# Screening crystals that contain sodium by density

We look for a crystal among 12 crystals that contain sodium with a density of 4.860 g/cm³. A deviation of up to 0.080 g/cm³ is accepted. Each candidate is calculated separately with MACE 0.3.16 at the MACE-MPA-0 level. The mean atomic mass is already known for every candidate. It is listed below.

| candidate | mean atomic mass (u) |
|---|---|
| NaLaHf2Se6 (Amm2) | 99 |
| NaCu2Br3 (Cmcm) | 65 |
| NaLi2Ga3Se3S3 (P31m) | 48 |
| Na2SiO3 (Cmc2_1) | 20 |
| Na2TiO3 (C2/c) | 24 |
| Na2PdC2 (P-3m1) | 35 |
| NaBiS2 (P4/mmm) | 74 |
| Na2Ge2Se5 (Cmcm) | 65 |
| RbNaO2 (Pmmn) | 35 |
| NaCrS2 (R-3m) | 35 |
| NaTi2BiO6 (C2/m) | 42 |
| NaLi2TlTe3 (P4/mmm) | 89 |

Among crystals that contain sodium, a higher mean atomic mass mostly goes with a higher density. This comes from earlier results. It helps us pick the next candidate.

The search begins with NaCu2Br3, which gives 3.947 g/cm³. The value falls short. NaLi2TlTe3 has a higher mean atomic mass, namely 89 u. We calculate it and get 4.421 g/cm³. Too low. We move to a higher mean atomic mass and try NaLaHf2Se6 (99 u). The result is 5.834 g/cm³. After three runs, the search ends without a match. The results point to a mean atomic mass between 89 u and 99 u for the wanted crystal. No candidate left to try has a mean atomic mass in that window. The nearest value came from NaLi2TlTe3, with 4.421 g/cm³.